## Matching a target maximum zone-centre phonon frequency without LO shift within a set of crystals of space group P3m1

Target: a maximum zone-centre phonon frequency without LO shift of 413.85 cm⁻¹, within 30.00 cm⁻¹, among 14 crystals of space group P3m1. Each candidate is calculated in turn with r2SCAN+rVV10 in the unnamed plane-wave code.

The candidates and their volume per atom, taken from earlier calculations:

```
candidate,volume per atom (Å³)
HgGeS,25.0
MgZrGe2O5,15.1
CdPbS2,29.4
AlIn2Sb3,32.7
SiPbN2,15.2
AlInBN3,10.5
SnSbBr,32.2
CdPbI4,38.8
TiSnSeS3,22.0
ScInSiS,24.4
SnAsBr,28.4
Mo4Te3Se3S2,21.7
ZnGe2SnO5,14.6
SnBiBr,29.9
```

Earlier results for crystals of space group P3m1 show that those with a larger volume per atom mostly have a lower maximum zone-centre phonon frequency without LO shift. This was used to guide the choice.

First candidate: ZnGe2SnO5. Result: 620.31 cm⁻¹.

Above target, so the next candidate has a larger volume per atom: TiSnSeS3 at 22.0 Å³, giving 370.40 cm⁻¹.

Linear estimate: a volume per atom of about 20.7 Å³. Nearest remaining candidate: Mo4Te3Se3S2, at 21.7 Å³. Result: 419.92 cm⁻¹.

With this, a crystal matching the target of 413.85 cm⁻¹ is identified. The search ends here.